# Matching a target bulk modulus across crystals of space group Pm

This page follows a search among 10 crystals of space group Pm for a bulk modulus of 54.2 GPa, within 6.0 GPa. Each candidate gets its own PET-OMat-S calculation in UPET.

For each candidate, we already know the mean nearest-neighbour distance from previous calculations. The table collects these values.

```
candidate,mean nearest-neighbour distance (Å)
Mg3Zn5Cd2Te10,2.73
NiPt2IrSi4,2.39
NiCu2Ag3Sn2,2.73
InCuAg4Sn2,2.82
Ca3AgAu2Sb2P,2.83
NiPdPt2Ge4,2.47
Ni2IrSi2Ge,2.39
Cd5TeSe3S,2.67
TaNb2W5C6,2.16
Ti3VSi3Ge,2.49
```

Earlier results for crystals of space group Pm suggest a rule of thumb. If the mean nearest-neighbour distance is larger, the bulk modulus is mostly lower, and this steers the search.

We start with NiCu2Ag3Sn2, which gives 86.8 GPa.

Too high, so we pick InCuAg4Sn2, with a larger mean nearest-neighbour distance of 2.82 Å, and get 62.2 GPa.

The result is too high. Next comes Ca3AgAu2Sb2P, whose mean nearest-neighbour distance is larger at 2.83 Å, and it yields 55.9 GPa.

This crystal meets the target of 54.2 GPa, so the search ends after three runs.